A search is made among 9 crystals that contain phosphorus for a maximum zone-centre phonon frequency without LO shift of 350.49 cm⁻¹, within 20.00 cm⁻¹. One candidate at a time is calculated, with PET-OMAD-S in UPET. The candidates and their bulk modulus, taken from earlier calculations:

```
candidate,bulk modulus (GPa)
In2B2SbP3 (Cmm2),79
Nb3AsP2 (C2),170
Ga2BiP (I-42d),55
B5P3N2 (R3m),202
Al6PN5 (P31m),167
OsP4 (P2_1/c),162
SrZn2P2 (P-3m1),68
In2BSb2P (P3m1),59
Ga5InP6 (P3m1),75
```

Previous results for crystals that contain phosphorus indicate that a higher bulk modulus mostly comes with a higher maximum zone-centre phonon frequency without LO shift. Candidates were chosen with this in mind.

The search starts with B5P3N2, for which a maximum zone-centre phonon frequency without LO shift of 993.38 cm⁻¹ is obtained. Above target, so the next candidate has a lower bulk modulus: Ga2BiP at 55 GPa, giving 339.29 cm⁻¹. With this, a crystal matching the target of 350.49 cm⁻¹ is identified. The search ends here.